This record covers a search among 10 crystals that contain tin for a Debye temperature of 131 K within 10 K. The Debye temperature of each candidate was calculated individually, using MACE-MPA-0 in MACE 0.3.16.

The mean atomic mass was known for each candidate in advance:

| candidate | mean atomic mass (u) |
|---|---|
| Si3GeSn2 (P3m1) | 65.72 |
| Co2Cu3AgSn2 (Amm2) | 81.72 |
| Mg2SiSnAs4 (C2) | 61.89 |
| RbSn2As3O12 (R-3) | 41.09 |
| Ge2SnC3 (P3m1) | 50.00 |
| Hf3Si2Ge2SnO16 (Pmm2) | 46.32 |
| Au3Pd5Sn8 (Pm) | 129.54 |
| Cu4SiGeSn2O12 (R3) | 39.22 |
| Ba2SnPbO6 (Fm-3m) | 69.66 |
| SnPb2Se4 (Ama2) | 121.28 |

Earlier results for crystals that contain tin showed that those with a higher mean atomic mass mostly had a lower Debye temperature. This trend was used to choose the next candidate.

A first calculation for Co2Cu3AgSn2 returned 279 K.

The value was above the target. SnPb2Se4 followed, with a higher mean atomic mass of 121.28 u, and yielded 131 K.

This crystal fulfilled the target, 131 K, and the search ended after two runs.